The question is which of 11 crystals with the rock-salt structure has a band gap of 6.810 eV, within 0.300 eV. The band gap is calculated for one candidate at a time with GLLB-SC in GPAW. Structures used here come from an earlier relaxation with PBEsol. Already known for all candidates, the mean atomic mass is listed below.

| candidate | mean atomic mass (u) |
|---|---|
| BaSe | 108.2 |
| AlN | 20.5 |
| MgTe | 76.0 |
| NaBr | 51.4 |
| NaF | 21.0 |
| AgI | 117.4 |
| SrTe | 107.6 |
| NaCl | 29.2 |
| NaI | 74.9 |
| RbH | 43.2 |
| MgS | 28.2 |

Among crystals with the rock-salt structure, a higher mean atomic mass has mostly gone with a smaller band gap in earlier results. The choice of candidates follows this trend. A first calculation, for AlN, yields a band gap of 7.679 eV. With the result too high, NaCl is chosen for its higher mean atomic mass of 29.2 u. It yields 9.539 eV. This does not follow the rule of thumb: NaCl lies further from the target than before, so more than the mean atomic mass is involved. The search continues. Since the result is above the target, the next candidate has a higher mean atomic mass. The choice is NaBr (51.4 u), which gives 7.899 eV. Linear estimation from the last two results suggests a mean atomic mass of about 66.1 u. With 74.9 u, NaI is the nearest candidate left. It yields 6.750 eV. Here the search stops, since this crystal meets the target within the tolerance.